**Finding the pressure that gives MgTe (wurtzite) a chosen change in volume per atom**

The task is to find the pressure at which MgTe (wurtzite) has a change in volume per atom of −4.758 %, within 0.300 %, using PBE+D3(BJ) in VASP. Calculations are available only at 1, 2, 3 and 4 GPa.

The search starts at 1 GPa, which gives −2.485 %.
At the first setting, which lies at one end of those available, the value is too high. It follows that the next candidate is 2 GPa. This run gives −4.673 %.
That lies close enough to the target of −4.758 %, and the search stops here.